For HfO2 (rutile), we vary the biaxial strain in the (001) plane until the band gap matches 3.836 eV within 0.009 eV. All runs use LDA in Quantum ESPRESSO 7.5. The available settings are limited to -0.8, 0, +0.8 and +1.6 %.

At -0.8 %, the first calculation yields 4.020 eV. Since the first run starts from the edge of the range and gives too high a value, the search can only move one way. The run with 0 % follows and gives 3.955 eV. From a straight line through the two most recent runs, the target lies at roughly +1.46 %. At +1.6 %, the closest available setting, we find 3.841 eV. The result meets the target of 3.836 eV within the tolerance, so the search stops after three runs.